The aim is to find the pressure that gives Li2Te (antifluorite) a maximum zone-centre phonon frequency without LO shift of 327 cm⁻¹, to within 3 cm⁻¹. Runs with r2SCAN in the unnamed code settle the question. Runs are available only at the following settings: 0, 2, 4 and 6 GPa.

The first run, at 4 GPa, gives 348 cm⁻¹.

The value is above the target, and a single run cannot tell the direction. A second run at 0 GPa gives 302 cm⁻¹.

A straight line through the last two runs reaches the target at about 2.2 GPa. The nearest available setting is 2 GPa, which gives 329 cm⁻¹.

That falls within the tolerance, which completes the search in three runs.